Candidates with a given band gap from crystals of space group R3c

Among 9 crystals of space group R3c, one with a band gap within 0.100 eV of 3.503 eV is sought. Calculations with PW91 in SIESTA are run for one candidate at a time.

The following table lists the known mean atomic mass of each candidate.

```
candidate  mean atomic mass (u)
LiNbO3                     29.6
AlGaO3                     28.9
ScBiO3                     60.4
ScAlO3                     24.0
ScInO3                     41.6
YScO3                      36.4
GaInO3                     46.5
AlBiO3                     56.8
TiRuO3                     39.4
```

Earlier results for crystals of space group R3c show that those with a higher mean atomic mass mostly have a smaller band gap. This guides the choice of candidates.

For ScInO3, the first candidate, the result is 2.520 eV.

The result falls short of the target. Moving to a lower mean atomic mass, the next candidate is LiNbO3 (29.6 u), which gives 3.344 eV.

Drawing a straight line through the last two points, the target lies near a mean atomic mass of 27.3 u. The closest candidate left is AlGaO3, at 28.9 u, with a result of 3.510 eV.

Here the search is complete. This is the crystal that matches 3.503 eV.